For VO2 (P4_2/mnm), the thickness of a film with (100) faces is sought at which the surface energy comes to 0.92 J/m², within 0.01 J/m². Each run is a calculation with r2SCAN in VASP 6.6.1. The set of settings at which calculations were possible is limited to 4.5, 6.8, 9.1 and 11.3 Å.

A first run is made at 9.1 Å, giving 0.75 J/m².

The result falls short of the target, but one run alone does not show which way to move. A second run at 6.8 Å gives 0.84 J/m².

The change was in the right direction but insufficient. Continuing in the same direction, a calculation at 4.5 Å gives 0.92 J/m².

The search is thus complete after three runs: 4.5 Å gives 0.92 J/m², which is within the tolerance.